## HfSn4Se10 (P-3m1): determination of the biaxial strain in the (0001) plane that yields a specified volume per atom

The target is a volume per atom of 26.36 Å³ ± 0.03 Å³ for HfSn4Se10 (P-3m1). The biaxial strain in the (0001) plane is varied, and each setting is evaluated with rev-vdW-DF2 in VASP. Only the settings -1, -0.5, 0, +0.5 and +1 % can be used for the runs.

At 0 %, the first calculation yielded 26.08 Å³. Because stretching a crystal usually gives it more volume, a result that is too low indicates on which side the next setting lies. +1 % was therefore run, giving 26.35 Å³. With 26.35 Å³ at +1 %, the target is met, and the search ends after two runs.